Finding the pressure that gives SiC (zinc blende) the wanted density

Problem: at which pressure does the density of SiC (zinc blende) reach 3.346 g/cm³, to within 0.010 g/cm³? We answer this with Tersoff calculations in LAMMPS 22 Jul 2025. Keep in mind that calculations are available only at 0, 5, 10 and 20 GPa, so the answer has to be one of these settings.

A first run at 0 GPa gives 3.215 g/cm³. So far the result is too low. Recall that pressure raises the density. Following that, we try 5 GPa next and obtain 3.284 g/cm³. Drawing a straight line through the last two results, we expect the target at about 9.5 GPa. The nearest setting we can use is 10 GPa, and it gives 3.349 g/cm³. That is close enough to the target of 3.346 g/cm³, and the search ends after three runs.